Search over biaxial strain in the (001) plane for the mean nearest-neighbour distance of Si3GeC2 (I-4m2)

Calculations with PBEsol in VASP 6.6.1 were used to find the biaxial strain in the (001) plane at which the mean nearest-neighbour distance of Si3GeC2 (I-4m2) came to 1.9660 Å, to within 0.0020 Å. Runs were available for -4.5, -3, -1.5 and 0 %, and only for these.

The first run, at -3 %, gave 1.9613 Å. It is known that stretching a crystal usually moves its atoms apart. With the value too low, 0 % was chosen next and gave 1.9873 Å. Since the results at -3 % and 0 % bracketed the target, the next run was at -1.5 %, which lies between them. The result was 1.9734 Å. Neither -3 % nor -1.5 % gave a result within the tolerance, although the target of 1.9660 Å lay between their results and no available setting lay between them. The closest result was 1.9613 Å, for -3 %. A straight line between the two results reached the target at about -2.4 %.